**Finding a target formation energy among crystals that contain titanium**

To find which of 10 crystals that contain titanium reaches a formation energy of -2.942 eV/atom within 0.100 eV/atom, the formation energy is calculated for one candidate after another with MACE-MPA-0 in MACE 0.3.16.

The mean nearest-neighbour distance of each candidate is known from previous calculations:

\begin{tabular}{lr}
\hline
candidate & mean nearest-neighbour distance (Å) \\
\hline
LaTiSi (I4\_1md) & 2.786 \\
TiAlCoAg (P4mm) & 2.568 \\
Zr2TiMoSi8 (P2) & 2.559 \\
Ca2TiNbO6 (P4/mmm) & 2.109 \\
Ti3NbO8 (P6\_3mc) & 1.956 \\
Hf4TiC5 (Immm) & 2.281 \\
KLiTi4O8 (F-43m) & 2.052 \\
TiAlCu (I4mm) & 2.606 \\
ZrTi3O8 (P2) & 1.899 \\
TiO2 (Pbcn) & 1.874 \\
\hline
\end{tabular}

In earlier results for crystals that contain titanium, the formation energy is mostly higher when the mean nearest-neighbour distance is larger. This is used to choose the next candidate.

Run 1 is LaTiSi. Its formation energy is -0.319 eV/atom. This is too high, so the next candidate has a smaller mean nearest-neighbour distance: Ca2TiNbO6, with 2.109 Å. It gives -3.024 eV/atom. The target value -2.942 eV/atom is met by this crystal, and the search stops.